For 10 films that contain aluminium, the surface energy is calculated with PET-OMAD-S+D3(BJ) in UPET 0.3.1, candidate by candidate, until one reaches 1.4 J/m² within 0.1 J/m².

The table below collects the mean nearest-neighbour distance of all candidates, as obtained in earlier calculations.

```
candidate,crystal structure,film,mean nearest-neighbour distance (Å)
Al3In2As4P(010),Imm2,6.2 Å,2.46
Al4SbAsP2(010),Cm,6.1 Å,2.39
Al2AsP(11-20),R3m,7.9 Å,2.35
AlGa5N6(10-10),P31m,14.3 Å,1.89
Al3Sb2P(100),Imm2,10.5 Å,2.44
AlB2P3(11-20),P3m1,8.5 Å,1.99
Al5AsP4(11-20),R3m,7.8 Å,2.34
GaAlP2(11-20),P3m1,7.6 Å,2.32
Al3Ga2As3P2(100),Imm2,8.0 Å,2.36
AlGa2P3(11-20),P3m1,7.8 Å,2.32
```

Earlier results for films that contain aluminium show that those with a larger mean nearest-neighbour distance mostly have a lower surface energy. The search uses this to choose the next candidate.

The search starts with Al2AsP(11-20), which gives 1.1 J/m². To raise the result, the search moves to a smaller mean nearest-neighbour distance, choosing GaAlP2(11-20) (2.32 Å). Its result is 1.2 J/m². With the value too low, AlB2P3(11-20) follows, with a smaller mean nearest-neighbour distance of 1.99 Å. It yields 1.5 J/m². The value meets the target 1.4 J/m² within the tolerance, so this crystal is the result of the search.